Exercise: choosing among crystals that contain antimony by net spin moment per atom

Among 11 crystals that contain antimony, we seek a net spin moment per atom of 1.49 μB, within 0.04 μB. Each trial is one LDA calculation in SIESTA 5.4.2. All crystal structures had first been relaxed with PBEsol.

Below, density of states near the Fermi level for each candidate, taken from earlier calculations.

| candidate | structure | DOS within 0.2 eV of the Fermi level (states/eV per atom) |
|---|---|---|
| CrSb2 | Pnnm | 0.59 |
| FeNiSbBr | P3m1 | 1.32 |
| Mn2NiAuSb2 | R3m | 0.32 |
| Cr3NiSb4 | P-3m1 | 0.76 |
| FeCo6Sb | P4/mmm | 1.68 |
| Mn3Au2PtSb3 | P3m1 | 0.35 |
| Mn3Co2PtSb3 | P3m1 | 0.43 |
| Mn3PtRu2Sb3 | P3m1 | 0.67 |
| Mn3Ni2PtSb3 | P3m1 | 0.25 |
| Co2Sb | P4/nmm | 1.50 |
| NaMnSb | P4/nmm | 0.74 |

Guide: in earlier results for crystals that contain antimony, the net spin moment per atom is mostly smaller where the density of states near the Fermi level is higher. Calculating Mn3PtRu2Sb3 first yields a net spin moment per atom of 0.96 μB. The result is below the target, so we move to a lower density of states near the Fermi level and take Mn2NiAuSb2, at 0.32 states/eV per atom. Result: 1.47 μB. This is the one looked for. It agrees with 1.49 μB within the tolerance.